Looking for the share of S replaced by Te that gives Cd4SeS3 (Cm) the wanted formation energy

At which share of S replaced by Te does the formation energy of Cd4SeS3 (Cm) come to −0.496 eV/atom, give or take 0.007 eV/atom? We answer this with PET-OMat-S runs in UPET. The available settings are limited to 0, 33.3, 66.7 and 100 %, and the answer must be sought among these.

We started at 66.7 % and got −0.523 eV/atom. That falls short, but one run isn't enough to pick a direction. At 33.3 % we get −0.570 eV/atom. The linear estimate says about 86 %. We ran the nearest available setting, 100 %, and got −0.492 eV/atom. Close enough to −0.496 eV/atom, so we're done.